# Controlling the volume per atom of Zn3SeS2 (C222) with the strain along [010] under uniaxial stress: a worked exercise

We want the strain along [010] under uniaxial stress at which Zn3SeS2 (C222) has a volume per atom of 18.43 Å³. A deviation of up to 0.02 Å³ is acceptable. The calculations use PET-MAD-S 1.6+D3(BJ) in UPET. Only the settings -2.4, -1.2, 0, +1.2 and +2.4 % are available for the calculations.

The first run is at 0 %. It gives 18.34 Å³. We have a value that is too low. It is known that stretching a crystal usually gives it more volume. That points the search toward +2.4 %. With +2.4 % we obtain 18.55 Å³.

From the last two points, a straight line predicts the target at roughly +1.0 %. We choose +1.2 %, which is closest. The result is 18.44 Å³. This lies within the tolerance, so we are done.

The table that follows repeats each run described above. The runs are given in the order in which they were made.

| strain (%) | volume per atom (Å³) |
|---|---|
| 0 | 18.34 |
| 2.4 | 18.55 |
| 1.2 | 18.44 |